Finding the biaxial strain in the (10-10) plane that gives PtTe2 (CdI2 type) a target volume per atom

The target is a volume per atom of 24.64 Å³ (within 0.03 Å³) for PtTe2 (CdI2 type). Calculations with PBEsol in CP2K locate the required biaxial strain in the (10-10) plane. Within this study, simulations are restricted to -1.5, -1, -0.5 and 0 %.

Starting from −1 %, the result is 24.84 Å³. Physical reasoning sets the next step: stretching a crystal usually gives it more volume. As the value is too high, the search continues at −1.5 % and obtains 24.66 Å³. Since this matches the target of 24.64 Å³ within the tolerance, no further runs are needed.